Adjusting share of Ga replaced by Al to reach a target density for GaAs (wurtzite)

The aim is to find the share of Ga replaced by Al at which the density of GaAs (wurtzite) reaches 3.879 g/cm³, within 0.080 g/cm³. This is determined with PBEsol+D3 calculations in SIESTA 5.4.2. Runs are available at 0, 25, 50, 75 and 100 % and at no intermediate or further settings.

At 100 %, the first calculation gives 3.688 g/cm³. With the first run at the edge of the range giving too low a value, the search could only move in one direction. 50 % was therefore used next and gave 4.475 g/cm³. The target falls between the values at 50 % and 100 %. The intermediate setting 75 % gives 4.080 g/cm³. Since 75 % and 100 % are neighbours and their results bracket 3.879 g/cm³ without either falling within the tolerance, no setting satisfies the search. The nearest result, 3.688 g/cm³, belongs to 100 %. By linear interpolation the target would be reached at about 88 %.